We looked for the biaxial strain in the (001) plane that brings the volume per atom of SiGe7 (Cmm2) to 23.273 Å³, with a tolerance of 0.050 Å³, using MS2 in VASP 6.6.1. The runs were limited to -1, 0, +1 and +2 %, so no other settings were available to us.

The first run, at 0 %, gives 22.550 Å³. Our current value is too low. From physics we expect that stretching a crystal usually gives it more volume. Following that, we chose +2 %, and it gave 23.262 Å³. This meets the target of 23.273 Å³ within the tolerance, which ends the search.